Task: find the pressure at which the lattice parameter a of PtTeS (P3m1) reaches 3.8164 Å, within 0.0004 Å. Calculations use r2SCAN+D3(BJ) in GPAW. Only 0, 0.5, 1 and 1.5 GPa are available as settings for the runs.

Run 1 at 0 GPa: 3.8219 Å. The result so far is too high, and pressure usually shortens the lattice parameters. On that basis the search continues with 0.5 GPa, which returns 3.8192 Å. Fitting a straight line to the last two results puts the target near 1.02 GPa. A run at 1 GPa, the nearest available setting, yields 3.8162 Å. The search ends here, since the result is close enough to the target. Total: three runs.